Which of 10 crystals of four elements has an effective hole mass of 0.36 mₑ, within 0.03 mₑ? We calculate the effective hole mass candidate by candidate with LDA in VASP. The table below lists the band gap of each candidate from earlier calculations.

| candidate | structure | band gap (eV) |
|---|---|---|
| Al2Ga3As4P | Cm | 1.27 |
| SrCaPb2O6 | Imm2 | 0.62 |
| ScInCdO4 | R3m | 1.31 |
| Na2Bi2Se3S | Imm2 | 0.54 |
| MgZnCd4S6 | Pm | 1.36 |
| Ga4Sb2AsP | I-4 | 0.56 |
| CaHfAl2O6 | R32 | 3.97 |
| YBiTeO2 | I4mm | 0.92 |
| LaLuAl2O6 | Imm2 | 4.40 |
| Al3SbAsP | Imm2 | 0.98 |

For crystals of four elements, earlier results link a larger band gap with a larger effective hole mass in most cases. The next choice relies on this.

The search opens with Na2Bi2Se3S. Its effective hole mass is 0.12 mₑ. To raise the result, we pick Al3SbAsP, whose band gap is larger at 0.98 eV. The calculation gives 0.24 mₑ. A straight line through the last two results puts the target at a band gap of about 1.42 eV. Among the remaining candidates MgZnCd4S6 comes nearest (1.36 eV), and it gives 0.37 mₑ. This crystal is the one the search looks for, and the search ends after three runs.